Tuning the mean nearest-neighbour distance of BeS2 (Cccm) by biaxial strain in the (001) plane

Task: find the biaxial strain in the (001) plane at which the mean nearest-neighbour distance of BeS2 (Cccm) reaches 2.126 Å, within 0.002 Å. Calculations with PET-OMat-S in UPET. Runs are available only at 0, +1.5, +3 and +4.5 %.

At 0 %: 2.097 Å.

The result is too low, and stretching a crystal usually moves its atoms apart. That points to +1.5 %, which was run next and gives 2.109 Å.

From a linear fit to the last two runs, target near +3.6 %. Closest setting +3 % gives 2.121 Å.

Still short of the target. Further on at +4.5 % gives 2.133 Å.

Neither +3 % nor +4.5 % gives a value within tolerance, although the target of 2.126 Å lies between the two results and no setting exists between them. +3 % is nearer, at 2.121 Å. Interpolated setting for the target: about +3.6 %.